## Locating a crystal of required maximum atomic spin moment among crystals with the Heusler structure

Which of 14 crystals with the Heusler structure has a maximum atomic spin moment of 2.194 μB, within 0.070 μB? The maximum atomic spin moment is calculated with LDA in Quantum ESPRESSO 7.5, one candidate at a time. The structures used here come from an earlier relaxation with PBEsol. Earlier calculations have already determined the density of states near the Fermi level of each candidate. These values are listed here.

| candidate | DOS within 0.2 eV of the Fermi level (states/eV per atom) |
|---|---|
| MnAlPt2 | 0.53 |
| MnPt2Sb | 0.60 |
| MnNi2Sb | 0.55 |
| MnCu2Sb | 0.51 |
| MnCoSn2 | 1.57 |
| GaFe2Au | 0.97 |
| MnAlCd2 | 0.68 |
| MnAlAu2 | 0.40 |
| MnAlCo2 | 0.53 |
| MnBe2Co | 0.41 |
| MnPd2Sb | 0.45 |
| FeNi2Sb | 1.23 |
| GaFe2Co | 1.20 |
| VMn2Si | 0.83 |

For crystals with the Heusler structure, earlier results suggest that a higher density of states near the Fermi level usually comes with a smaller maximum atomic spin moment, so the choice follows that trend. First, MnAlCo2 is calculated, with a maximum atomic spin moment of 2.518 μB. Since the value exceeds the target, we turn to a crystal with a higher density of states near the Fermi level, MnAlCd2 (0.68 states/eV per atom). Its result is 3.406 μB. The rule of thumb fails for MnAlCd2, whose result moved away from the target. The density of states near the Fermi level is a guide, not a complete description, and further candidates are needed. Since the value exceeds the target, we turn to a crystal with a higher density of states near the Fermi level, GaFe2Co (1.20 states/eV per atom). Its result is 1.948 μB. A candidate with a lower density of states near the Fermi level should bring the value up. The next one is GaFe2Au, whose density of states near the Fermi level is 0.97 states/eV per atom, and it gives 2.232 μB. This crystal is the one sought, and the search ends.